Which of 16 point defects in crystals that contain tin has a maximum gap near the Fermi level of 2.29 eV, to within 0.08 eV? The maximum gap near the Fermi level is obtained candidate by candidate from PBEsol calculations in the unnamed plane-wave code. Each candidate's distance to the site's neighbours has been determined in earlier calculations. The values are as follows.

```
candidate,crystal structure,defect,mean distance to neighbours (Å)
Sn2Pb4Te5Se,P3m1,"Au-doped, cell of 36 atoms",3.019
GeSn3O8,C2/m,"Sb-doped, cell of 48 atoms",2.019
SnS2,I4_1/amd,"Pb-doped, cell of 24 atoms",2.667
Si3Ge2SnN8,C2/m,12.5% In,2.172
Si2Ge3SnN8,Pm,"C-doped, cell of 28 atoms",1.889
BeSnAs2,I-42d,10% In,2.614
SrSnO3,Imma,2.78% P,2.401
CuSnF6,P-1,"Al-doped, cell of 32 atoms",1.848
SnSiO4,Cmmm,12.5% N,2.057
BaZr2SnO6,Pmm2,"Au-doped, cell of 40 atoms",2.327
Cu2ZnSnSe4,I-4,25% Cd,2.624
BaAu2SnS4,C222_1,"In-doped, cell of 32 atoms",2.488
CaSnO3,R-3,"S-doped, cell of 40 atoms",2.507
MgScGaSnN4,Pm,"C-doped, +3.6% biaxial strain in the (100) plane, cell of 32 atoms",2.106
Ge2SnO6,C2/c,"Bi-doped, cell of 36 atoms",2.246
Si4SnC5,Cm,"Ga-doped, cell of 50 atoms",2.036
```

Among point defects in crystals that contain tin, a larger distance to the site's neighbours has in earlier results mostly gone together with a smaller maximum gap near the Fermi level, and the selection follows this relation.

Calculated first, Cu2ZnSnSe4 with 25% Cd has a maximum gap near the Fermi level of 0.22 eV. Since the result is too low, Al-doped CuSnF6 is chosen next for its smaller distance to the site's neighbours (1.848 Å). Its calculation yields 2.34 eV. This crystal is therefore the one sought, and the search ends.